**Finding a crystal with a set surface energy among films that contain carbon**

Among 11 films that contain carbon, the aim was a surface energy of 1.819 J/m² to within 0.050 J/m². Each candidate was calculated in turn with r2SCAN+D3(BJ)-ATM in the unnamed plane-wave code.

The mean nearest-neighbour distance of each candidate was known from earlier calculations:

```
candidate         crystal structure    film  mean nearest-neighbour distance (Å)
KSrCO3F(11-20)                P-6m2  13.1 Å                               1.8193
ZrZnAgC2(100)                 I-4m2   8.1 Å                               2.0965
Hf2CN4(10-11)                 P-3m1   5.7 Å                               1.7036
ZrTiC2(110)                  P4/mmm  15.9 Å                               2.2146
Ti3MoSi2C6(100)                  C2  14.5 Å                               1.9071
CsCSN(100)                     Pnma  12.3 Å                               1.7857
Si2GeSnC2(11-20)               P3m1   3.5 Å                               1.9157
Na5LiC6(010)                   Imm2  18.2 Å                               1.8764
Ti2CN(11-20)                   R-3m   6.0 Å                               1.9957
KCaCO3F(11-20)                P-6m2  10.3 Å                               1.7619
HfTaNbC3(110)                  I4mm   9.0 Å                               2.1601
```

In earlier results for films that contain carbon, the surface energy was mostly higher when the mean nearest-neighbour distance was larger. The candidates were chosen with this in mind. For the first candidate, Na5LiC6(010), the surface energy came out as 0.538 J/m². Since the result was too low, we chose ZrZnAgC2(100), with a larger mean nearest-neighbour distance of 2.0965 Å. It gave 0.848 J/m². Too low: the next choice was ZrTiC2(110), whose mean nearest-neighbour distance was larger at 2.2146 Å. The result was 1.792 J/m². That matched the target of 1.819 J/m², so the search stopped after three runs.